Target: a density of 11.02 g/cm³ for TaNO (P2_1/c), within 0.02 g/cm³, set by biaxial strain in the (010) plane. Runs use LDA in Quantum ESPRESSO 7.5. Runs can be performed at -0.8, 0, +0.8 and +1.6 % and at no other setting.

At 0 %, the first result is 11.26 g/cm³. So far the value is too high, and stretching a crystal usually lowers its density. This points to +0.8 %, which gives 11.15 g/cm³. A linear estimate from the last two runs puts the target near +1.75 %. The closest setting available is +1.6 %, which gives 11.03 g/cm³. This meets the target within the tolerance, and no further runs are needed.